Crystals that contain barium: locating a crystal with a prescribed band gap

We searched 14 crystals that contain barium for a crystal whose band gap equals 2.219 eV to within 0.200 eV, calculating one candidate at a time with PBE0@PBE in GPAW. These calculations were performed on structures previously relaxed with PBE. The mean atomic mass was already known for every candidate and is listed below.

| candidate | structure | mean atomic mass (u) |
|---|---|---|
| BaGa2As2 | P2_1/c | 85 |
| BaLaInO4 | I4mm | 65 |
| Ba4HCl4F3 | I-42m | 62 |
| BaCaSn2O6 | P4/mmm | 51 |
| BaHf2PbO6 | P4/mmm | 80 |
| Ba3PbF8 | Pm-3m | 64 |
| BaO2 | I4/mmm | 56 |
| Ba2WMoO8 | I-4 | 57 |
| Ba2ZnBiSb | Ima2 | 134 |
| BaNa2MgPNO8 | P3 | 27 |
| Ba4HfO6 | R-3c | 75 |
| BaSrCaMgSi2O8 | P3m1 | 34 |
| Ba2ZnS3 | Pnma | 73 |
| BaCaZr2O6 | P4/mmm | 46 |

Earlier results for crystals that contain barium showed that those with a higher mean atomic mass mostly had a smaller band gap. This guided the choice of candidates.

For Ba4HfO6, the first crystal calculated, the result was 5.372 eV.

The next candidate, Ba2ZnBiSb, was chosen for its higher mean atomic mass of 134 u, because the previous value was too high. It gave 1.239 eV.

The result was too low, so a crystal with a lower mean atomic mass was chosen next: BaGa2As2, with a mean atomic mass of 85 u. It gave 2.280 eV.

This crystal was therefore the one sought, and the search ended.